Searching over share of As replaced by P for a target Debye temperature in InAs (zinc blende)

The aim here is to find the share of As replaced by P that gives InAs (zinc blende) a Debye temperature of 167.11 K, within 5.00 K. I ran the calculations with GFN1-xTB in tblite. The settings are limited to 0, 25, 50, 75 and 100 %, so any run has to use one of them.

The search began at 25 %, with a result of 185.75 K. The result lies above the target, but one run says nothing about the direction, so I added a run at 75 %. That gave 237.01 K. Following a straight line through the last two runs leads to about 7 %. The nearest available setting, 0 %, gave 168.06 K. Since this lies within the tolerance, no further runs were needed. The search took three runs in total.